The question here is which thickness of a film with (110) faces gives AgGaS2 (I-42d) a minimum direct gap of 2.17 eV, to within 0.02 eV. Calculations with r2SCAN+D4, run in the unnamed code, are used to answer it. Calculations are available only at the following settings: 6, 10, 14 and 18 Å.

We begin at 18 Å, which yields 1.94 eV. The starting setting was the most extreme one available, and the value it produced was too low. It follows that the answer must lie among the settings on one side only. The next step therefore takes 10 Å, with the result 2.18 eV. The deviation from the target is now within the tolerance. The search therefore ends after two runs.